Finding the biaxial strain in its plane that gives Sb6Te8S (single layer) a chosen electron affinity

For Sb6Te8S (single layer), I searched for the biaxial strain in its plane that gives an electron affinity of 4.723 eV within 0.020 eV, using calculations with PBEsol in VASP. I could only run the calculations at 0, +0.8, +1.6 and +2.4 %.

At 0 %, where I began, the value came out as 4.388 eV.

I began with the extreme setting, but the value it gave was too low. All remaining settings lay on one side of it. With +1.6 % I obtained 4.616 eV.

I drew a straight line through my last two results, which crosses the target near +2.35 %. The nearest setting available was +2.4 %, giving 4.723 eV.

That is close enough to the target of 4.723 eV, and the search ended after three runs.